# Dependence of the mean nearest-neighbour distance of WN (WC type) on the biaxial strain in the (0001) plane

At what biaxial strain in the (0001) plane does the mean nearest-neighbour distance of WN (WC type) come to 2.1942 Å, within 0.0005 Å? To find out, calculations were run with r2SCAN in VASP. Calculations are available only at the settings -2.25, -1.5, -0.75 and 0 %.

The search begins at 0 %, where the result is 2.1956 Å. It is established that stretching a crystal usually moves its atoms apart. Since the value so far is too high, the search moved to -0.75 %, where the calculation gave 2.1932 Å. Between the neighbouring settings -0.75 % and 0 %, the result passes the target of 2.1942 Å, but neither setting gives a value within the tolerance. The closest result, 2.1932 Å, belongs to -0.75 %. A linear estimate between the two puts the target at about -0.44 %.